We look for the share of Zn replaced by Cd that brings the maximum zone-centre vibration frequency of ZnSe (zinc blende) to 205 cm⁻¹ (tolerance 2 cm⁻¹), using PET-OMAD-S in UPET 0.3.1. Runs are possible only at 0, 25, 50, 75 and 100 %.

At 50 %, the first result is 201 cm⁻¹.

The value is too low. To learn which way it moves, we run at 100 % as well and obtain 182 cm⁻¹.

The value moved away from the target. We turn around and try 25 %, which gives 210 cm⁻¹.

25 % and 50 % sit next to each other in the list of settings. Their results enclose 205 cm⁻¹, but each misses it by more than the tolerance. The search stops here with 50 % as the closest, at 201 cm⁻¹. A straight line between the two points crosses the target near 39 %.